Calculations with PBE+D3(BJ) in VASP are used to determine the pressure at which the mean nearest-neighbour distance of TiSe2 (CdI2 type) comes to 2.516 Å, within a tolerance of 0.001 Å. The settings available for the runs are limited to 0, 1, 2 and 4 GPa.

A first calculation at 0 GPa returns 2.541 Å. The result up to this point is too high. It is known that pressure usually brings the atoms closer together, so the setting has to be shifted accordingly, and with 1 GPa the calculation gives 2.534 Å. If the last two results are joined by a straight line, the target falls at about 3.6 GPa. The closest setting on offer is 4 GPa, which gives 2.516 Å. That is within the tolerance around the target of 2.516 Å, which brings the search to an end.